# Finding the biaxial strain in the (111) plane that gives GaAl3As4 (P-43m) a wanted volume per atom

The aim is to find the biaxial strain in the (111) plane at which GaAl3As4 (P-43m) has a volume per atom of 22.14 Å³, to within 0.04 Å³. Runs are made with PBEsol in VASP 6.6.1. The available settings are -2.25, -1.5, -0.75 and 0 %. Runs at other values are not possible.

A first calculation at 0 % gives 22.87 Å³.

So far the result is too high. From physics we know that stretching a crystal usually gives it more volume. Following that, the next run is at -1.5 %, which gives 22.37 Å³.

The linear estimate from the last two runs is about -2.19 %. The nearest setting that can be used is -2.25 %. It gives 22.12 Å³.

With this, the target 22.14 Å³ is met within the tolerance. The search is complete.

For reference, here are the runs described above, listed in the order they were done.

| strain (%) | volume per atom (Å³) |
|---|---|
| 0 | 22.87 |
| -1.5 | 22.37 |
| -2.25 | 22.12 |